**Searching crystals of three elements for a given band gap**

We seek, among 10 crystals of three elements, one with a band gap of 3.7 eV (tolerance 0.1 eV). Candidates are calculated one by one with LDA (VWN) in FLEUR MaX-R8.1. The crystal structures had previously been relaxed with PBE.

The table gives the known mean atomic mass of each candidate.

| candidate | mean atomic mass (u) |
|---|---|
| ZnNi4Pb (P-6m2) | 84.6 |
| FePdRh2 (P4mm) | 92.0 |
| PbAs2O6 (P-31m) | 50.3 |
| RuPbO3 (cubic perovskite) | 71.3 |
| NdHS (P4/nmm) | 59.1 |
| ScGaO3 (Pnma) | 32.5 |
| Cd2SeS (Pmn2_1) | 84.0 |
| Na4LiBr5 (I4/mmm) | 49.8 |
| BiHS (P4/nmm) | 80.7 |
| CoCu2Ag (Cmmm) | 73.5 |

We are guided by earlier results for crystals of three elements: where the mean atomic mass is higher, the band gap is mostly smaller.

Candidate 1 is PbAs2O6, with a band gap of 2.1 eV.

Too low, so ScGaO3 is tried next, with its lower mean atomic mass of 32.5 u. Result: 4.0 eV.

Too high, so Na4LiBr5 is tried next, with its higher mean atomic mass of 49.8 u. Result: 3.7 eV.

That is close enough to the target, so this crystal is the answer.